**Tuning the mean nearest-neighbour distance of Fe4Co3Pt (Cmmm) through the strain along [010] under uniaxial stress**

Using PBE in VASP, we search for the strain along [010] under uniaxial stress that gives Fe4Co3Pt (Cmmm) a mean nearest-neighbour distance of 2.4728 Å, within 0.0005 Å. The choice is limited to -2, -1, 0, +1 and +2 %, because runs were possible only at these settings.

The first run, at +1 %, gives 2.4779 Å. Up to this point the value was too high. It is known that stretching a crystal usually moves its atoms apart, so the search moved to -1 % and obtained 2.4727 Å. This is within the tolerance, so the search ended after two runs.